This search finds the share of In replaced by Ga that gives AlIn4As5 (Cm) a lattice parameter b of 4.080 Å, within 0.010 Å. Each run is a PBE calculation in VASP 6.6.1. Only the settings 0, 37.5, 62.5, 87.5 and 100 % can be computed.

The search starts at 87.5 %, which gives 4.104 Å.

One run cannot show the direction for a value above the target. A run at 37.5 % is added and gives 4.218 Å.

By a linear estimate the target lies at about 98 %. The run at 100 %, the nearest setting, gives 4.074 Å.

The result lies close enough to 4.080 Å, within the tolerance, and the search is complete.